The task is to find, among 9 crystals that contain beryllium, a crystal with a maximum zone-centre phonon frequency without LO shift of 592 cm⁻¹, within 20 cm⁻¹. Each candidate is calculated in turn with PBEsol in Quantum ESPRESSO. Earlier work has given us the volume per atom for all candidates, shown in the following table.

```
candidate    structure  volume per atom (Å³)
BeCl2           P3_121                  20.5
BeO           wurtzite                   6.9
NaBeSb        P6_3/mmc                  22.6
BeTe       zinc blende                  22.0
BeSe       zinc blende                  16.9
ZnBe2N2          P-3m1                   7.6
ZnBeTeSe          P3m1                  22.1
BeF2            P6_222                  12.3
BeCdTeSe          Pmm2                  24.8
```

Earlier results for crystals that contain beryllium show that those with a larger volume per atom mostly have a lower maximum zone-centre phonon frequency without LO shift. We use this to guide the choice.

The search begins with BeF2, which gives 875 cm⁻¹.

Since the result is above the target, we pick a crystal with a larger volume per atom, namely BeCdTeSe (24.8 Å³). It gives 466 cm⁻¹.

From a straight line through the last two points, the target should sit at a volume per atom of about 20.9 Å³. BeCl2, at 20.5 Å³, is the closest one left and gives 601 cm⁻¹.

With this result within the tolerance, we have found our crystal after three runs in total.